Matching a target mean nearest-neighbour distance within crystals of space group P-4m2

Among 10 crystals of space group P-4m2, we look for one with a mean nearest-neighbour distance of 2.04 Å within 0.04 Å, calculating candidates one at a time with PET-OMat-S in UPET 0.3.1.

The known mean atomic mass of the candidates is as follows:

| candidate | mean atomic mass (u) |
|---|---|
| Fe2Co3Ni3 | 58.1 |
| ZrHf2TiO8 | 52.0 |
| Li2MnCoP2 | 31.6 |
| ZrTiCo2Sb2 | 83.4 |
| Sc2Ni3Ru3C2 | 59.3 |
| LuMgZn3In3 | 92.5 |
| Ba3Sr3Ge2S2 | 88.4 |
| Zr2HfNbO8 | 48.5 |
| Fe3Co3Pt2 | 91.8 |
| Sr3Zr3In2C2 | 79.0 |

Among crystals of space group P-4m2, a higher mean atomic mass has mostly gone with a larger mean nearest-neighbour distance in earlier results. The choice is guided by this.

We start with Sr3Zr3In2C2, whose mean nearest-neighbour distance comes out as 2.60 Å. Since the result is too high, we turn to a lower mean atomic mass and take Zr2HfNbO8 (48.5 u). It gives 2.07 Å. It is thus the crystal sought, identified after two runs.